The aim is to locate the thickness of a film with (100) faces for which the mean nearest-neighbour distance of MnMo (Cmmm) comes to 2.526 Å within 0.002 Å, using PET-OMat-S in UPET. The calculations can only be done at 6.2, 7.8, 9.3 and 10.9 Å, not at values in between.

The first run, at 7.8 Å, gives 2.519 Å.

The result lies below the target, and a second run at 9.3 Å is needed to see which way the value moves. It comes out at 2.521 Å.

The last step went the right way but not far enough, so the next run is further on at 10.9 Å, giving 2.527 Å.

That falls within the tolerance, so no further runs are needed.